**Finding the biaxial strain in the (0001) plane that gives Ga2SiTe (P3m1) the wanted density**

For Ga2SiTe (P3m1), I'm looking for the biaxial strain in the (0001) plane that gives a density of 4.715 g/cm³ ± 0.010 g/cm³, using LDA in SIESTA 5.4.2. Calculations were possible at -1, 0, +1 and +2 %, and at no other settings.

First run at +1 %: 4.792 g/cm³. Stretching a crystal usually lowers its density. Given that the value is too high, +2 % is the sensible next setting, and it gives 4.714 g/cm³. Close enough to the target of 4.715 g/cm³. Done after two runs.